**Search for the biaxial strain in the (001) plane that gives Re3B (Cmcm) a target volume per atom**

The search concerns Re3B (Cmcm): which biaxial strain in the (001) plane gives a volume per atom of 12.480 Å³, within 0.008 Å³? It is carried out with PET-OMat-S in UPET 0.3.1. No settings other than -1.5, -1, -0.5 and 0 % are available for runs.

The first run is made at 0 %. Result: 12.588 Å³.

The value so far is too high. Since stretching a crystal usually gives it more volume, −1 % was run next. It gave 12.475 Å³.

This is within the tolerance of the target, and the search ends.